We want the biaxial strain in the (001) plane at which the mean nearest-neighbour distance of BP (zinc blende) reaches 1.993 Å, within 0.001 Å, and we find it with PBE calculations in VASP. We can only run calculations at 0, +0.75, +1.5 and +2.25 %, so those are the settings we have to work with.

Our first try is at +1.5 %, and it comes out at 1.984 Å. Right now we are too low. Here the physics helps: stretching a crystal usually moves its atoms apart. That points us to +2.25 %, which gives 1.992 Å. We now hit 1.993 Å within the tolerance, which finishes the search after two runs.